## Which of the films with (11-20) faces comes closest to the wanted electron affinity

The goal is a crystal with an electron affinity of 3.794 eV, within 0.060 eV, from among 11 films with (11-20) faces. Each candidate is computed separately using r2SCAN in VASP. The structures used here are those obtained by relaxation with PBEsol. Values of the band gap from earlier calculations are given below for all candidates.

```json
[
  {"candidate": "GeSn4Te5(11-20)", "crystal structure": "R-3m", "film": "4.4 Å", "band gap (eV)": 0.7},
  {"candidate": "CdPbSeS(11-20)", "crystal structure": "R3m", "film": "8.0 Å", "band gap (eV)": 1.9},
  {"candidate": "Ga2In3As2P3(11-20)", "crystal structure": "R3m", "film": "4.1 Å", "band gap (eV)": 2.0},
  {"candidate": "LiAgCl2(11-20)", "crystal structure": "R3m", "film": "4.0 Å", "band gap (eV)": 3.8},
  {"candidate": "AlSb(11-20)", "crystal structure": "wurtzite", "film": "13.1 Å", "band gap (eV)": 1.3},
  {"candidate": "MgO(11-20)", "crystal structure": "wurtzite", "film": "9.9 Å", "band gap (eV)": 3.8},
  {"candidate": "GeSn2Te2S(11-20)", "crystal structure": "P3m1", "film": "8.4 Å", "band gap (eV)": 0.8},
  {"candidate": "Y6Sc3Al3Se4O14(11-20)", "crystal structure": "–", "film": "8 Å, Se at the surface", "band gap (eV)": 2.9},
  {"candidate": "MgS2(11-20)", "crystal structure": "R-3m", "film": "7.9 Å", "band gap (eV)": 1.5},
  {"candidate": "Ge4SnTe2S3(11-20)", "crystal structure": "R3m", "film": "6.0 Å", "band gap (eV)": 0.6},
  {"candidate": "Al4GaP5(11-20)", "crystal structure": "R3m", "film": "5.8 Å", "band gap (eV)": 0.6}
]
```

In earlier results for films with (11-20) faces, the band gap and the electron affinity mostly move in opposite directions: a larger band gap comes with a smaller electron affinity. The search uses this. The first candidate is Ge4SnTe2S3(11-20). Its electron affinity comes out as 4.145 eV. The value lies above the target. Next comes AlSb(11-20), which has a larger band gap, namely 1.3 eV, and gives 3.820 eV. This is the crystal sought. The search ends after two runs.